Using Quantum ESPRESSO 7.5 with PBEsol, we search for the biaxial strain in the (100) plane at which Zn2TeSe (P-4m2) has a mean nearest-neighbour distance of 2.5082 Å, to within 0.0007 Å. Runs can be done at -0.5, 0, +0.5 and +1 %, but not at any setting in between or beyond.

At 0 %, the first result is 2.5042 Å.

The current result is too low. Given that stretching a crystal usually moves its atoms apart, the setting +1 % is the sensible next step, and it yields 2.5128 Å.

Drawing a straight line through the last two points puts the target near +0.47 %, so we run at +0.5 %, the closest setting available, and get 2.5085 Å.

That meets the target of 2.5082 Å. The search is complete after three runs.